This entry records a search over pressure for BN (zinc blende). The target is an elastic constant C11 of 810.44 GPa, within 1.00 GPa, and each run is a PBEsol calculation in Quantum ESPRESSO. The available runs cover 0, 2, 4 and 6 GPa and nothing in between.

The run at 0 GPa comes out at 792.23 GPa.

My first run used a setting at one end of the available range, and the value came out too low. That left only the settings on one side. I ran 4 GPa next, and it gave 810.69 GPa.

That is close enough, so no further runs were needed.